Among 15 crystals of four elements, one with a band gap of 0.676 eV, within 0.090 eV, is sought. Candidates are calculated one at a time with BLYP+D3(BJ) in SIESTA 5.4.2. For each candidate, the formation energy is known from earlier calculations:

| candidate | formation energy (eV/atom) |
|---|---|
| Mg2ZnCdTe4 (P3m1) | -0.59 |
| AlGa3TlAs5 (R3m) | -0.27 |
| AlGa3TlSb5 (R3m) | -0.05 |
| GaInCu2O4 (P-6m2) | -1.25 |
| Mg3TeSeS (Imm2) | -1.35 |
| Sr6SiGeO2 (Imm2) | -1.78 |
| AlInSbAs (Pmm2) | -0.26 |
| AlGa3TlN5 (R3m) | -0.59 |
| Sr6GeCO2 (Imm2) | -1.51 |
| Mg2SiGeO6 (R3) | -2.63 |
| AlIn3AsP3 (Aem2) | -0.36 |
| In6SbAs4P (Cm) | -0.19 |
| Cd3TeSeS (Imm2) | -0.53 |
| Zn3TeSeS (Imm2) | -0.61 |
| AlInBiAs (Pmm2) | -0.14 |

Earlier results for crystals of four elements show that those with a higher formation energy mostly have lower values of band gap. This guides the choice.

The first result, for GaInCu2O4, is 0.329 eV.

That is too low, so a crystal with a lower formation energy comes next: Sr6GeCO2, with -1.51 eV/atom. It gives 0.736 eV.

The search therefore ends here with the crystal sought.